At which strain along [010] under uniaxial stress does the density of Si3GeO8 (Immm) come to 4.92 g/cm³, to within 0.01 g/cm³? Calculations with PBEsol in ABINIT are used to answer this. Calculations are available only at the following settings: -4.5, -3, -1.5 and 0 %.

The initial setting is 0 %, and the corresponding result is 4.80 g/cm³. So far the result is too low. It is known that stretching a crystal usually lowers its density. The search therefore moves to -1.5 %, which yields 4.86 g/cm³. The straight line defined by the last two runs meets the target at approximately -3.0 %. The next run is therefore made at -3 %, the nearest available setting, giving 4.92 g/cm³. This lies within the tolerance around the target of 4.92 g/cm³, and the search ends after three runs.